Calculations with PBE in GPAW, done one candidate at a time, are used to find which of 10 crystals of space group Pm has a minimum direct gap of 1.268 eV within 0.090 eV. Structural relaxation preceded these calculations and was done with PBEsol. Known values of mean atomic mass for all candidates are listed below.

| candidate | mean atomic mass (u) |
|---|---|
| ZnBe3O4 | 19.55 |
| ZnAl2GeN4 | 31.00 |
| Si3Ge3N8 | 29.59 |
| ZnAl2SiN4 | 25.43 |
| Zn2CdSnO4 | 53.23 |
| MgZn2CdTe4 | 97.23 |
| CdPbTe2O6 | 67.08 |
| YAlIn2N4 | 50.19 |
| CdPbS2O6 | 47.97 |
| CdPbSe2O6 | 57.35 |

Earlier results for crystals of space group Pm show that those with a higher mean atomic mass mostly have a smaller minimum direct gap. This guides the choice among the candidates. Starting with ZnBe3O4 gives 3.735 eV. Too high a value calls for a higher mean atomic mass. The candidate CdPbTe2O6, with 67.08 u, is calculated next and gives 1.781 eV. Since the result exceeds the target, MgZn2CdTe4 follows, its mean atomic mass being higher at 97.23 u. The result is 1.287 eV. After three runs, MgZn2CdTe4 is found to meet the target with a result of 1.287 eV.